The question is which of 9 crystals of space group P3m1 comes within 0.030 km/s of a transverse speed of sound of 1.453 km/s. Calculations with PBEsol in GPAW check one candidate at a time.

Earlier calculations give the volume per atom of each candidate:

| candidate | volume per atom (Å³) |
|---|---|
| Zn2Cd2Te3Se | 29.34 |
| AgGaS2 | 18.47 |
| Zn3Cd3Se5S | 24.54 |
| Cd2HgTe2S | 30.89 |
| SiGe | 21.42 |
| Zn3CdO4 | 12.75 |
| ZnCdTe2 | 30.75 |
| Cd2HgTe3 | 34.07 |
| Zn2CdHgS4 | 22.02 |

The choice follows a trend seen in earlier results for crystals of space group P3m1. Those with a larger volume per atom mostly have a lower transverse speed of sound.

The first calculation treats Zn2CdHgS4 and yields 2.056 km/s. Since the value is too high, we choose Zn2Cd2Te3Se, whose volume per atom is larger at 29.34 Å³. Its result is 1.723 km/s. That is too high, so the next candidate has a larger volume per atom: Cd2HgTe2S, at 30.89 Å³. It gives 1.492 km/s. The value is too high. Next comes Cd2HgTe3, with a larger volume per atom of 34.07 Å³, and it gives 1.469 km/s. That is within the tolerance, so this crystal is the one sought. The search stops here.